Calculations with PBEsol in the unnamed plane-wave code are used to find, among 16 hafnium vacancies, a crystal with a defect formation energy of 16.95 eV, within 0.60 eV. The candidates are treated one at a time. The following table lists the outward shift of the neighbours of the candidates, taken from earlier calculations.

| candidate | crystal structure | defect | mean outward shift of neighbours (Å) |
|---|---|---|---|
| ZrHf4C5 | C2/m | Hf vacancy (site 2 of 2), cell of 29 atoms | 0.102 |
| HfO2 | P2_1/c | Hf vacancy, cell of 23 atoms | 0.198 |
| HfW2 | cubic Laves | Hf vacancy, cell of 23 atoms | -0.003 |
| HfTi2CN2 | Imm2 | Hf vacancy, cell of 29 atoms | 0.048 |
| Hf3As2S3 | P-62m | Hf vacancy, cell of 23 atoms | 0.158 |
| Zr4Hf4C3N5 | Cm | Hf vacancy (site 4 of 4), cell of 31 atoms | 0.112 |
| ZrHfN2 | Pm | Hf vacancy (site 1 of 3), cell of 23 atoms | 0.103 |
| ZrHf2Te2S4 | – | Hf vacancy, sheet, cell of 35 atoms | 0.307 |
| Hf4Co7Ge6 | Im-3m | Hf vacancy, cell of 33 atoms | -0.070 |
| ZrHfO4 | I4_1/a | Hf vacancy, cell of 23 atoms | 0.137 |
| HfTi4N5 | R-3m | Hf vacancy, cell of 39 atoms | 0.046 |
| HfTa4C5 | R-3m | Hf vacancy, cell of 39 atoms | 0.049 |
| Hf2AlPt2Sb | I-42d | Hf vacancy, cell of 23 atoms | -0.017 |
| HfMoCN | P3m1 | Hf vacancy, cell of 35 atoms | 0.083 |
| HfTa2Si6 | C222 | Hf vacancy, cell of 35 atoms | -0.096 |
| HfTiSiGe | Pm | Hf vacancy (next to 3 Ge and 4 Si), cell of 31 atoms | -0.150 |

Among hafnium vacancies, a larger outward shift of the neighbours has generally been found to accompany a higher defect formation energy in earlier results. The selection of candidates is guided accordingly.

The search begins with the Hf vacancy in HfTiSiGe, for which the calculation gives 2.82 eV.

Since the result falls short of the target, the next candidate is chosen with a larger outward shift of the neighbours. This is the Hf vacancy in HfO2, with an outward shift of the neighbours of 0.198 Å, and its calculation yields 16.81 eV.

With this result, the crystal sought has been found, the target of 16.95 eV having been met after two runs.